# The in-plane stress of BAs (zinc blende) as a function of biaxial strain in the (111) plane

We ask at which biaxial strain in the (111) plane the in-plane stress of BAs (zinc blende) reaches 5.21 GPa, within 1.00 GPa, and answer with GFN1-xTB calculations in tblite. Runs are available at -2.4, -1.2, +1.2 and +2.4 % and at no other setting.

The search begins at −2.4 %, which gives −10.76 GPa. With the value too low, the study turns to the side that the physics favours, because more stretching needs more tensile stress. It runs −1.2 % and obtains −5.08 GPa. Drawing a straight line through the last two results places the target near +1.0 %. We take +1.2 %, the nearest setting we can use, and obtain 4.52 GPa. The setting +1.2 % gives 4.52 GPa and so meets the target. We stop after three runs.